The biaxial strain in the (0001) plane at which WSe2 (P6_3/mmc) reaches a target volume per atom

The aim here is to find the biaxial strain in the (0001) plane that gives WSe2 (P6_3/mmc) a volume per atom of 20.8 Å³ within 0.1 Å³. All calculations were done with PET-MAD-S 1.6+D3(BJ) in UPET. Only 0, +1, +2 and +3 % can be used as settings.

At +1 %, the first calculation yields 21.2 Å³.

The value so far is too high. Since stretching a crystal usually gives it more volume, I moved to 0 %, which gave 20.8 Å³. This is within the tolerance of the target, so I stopped the search here.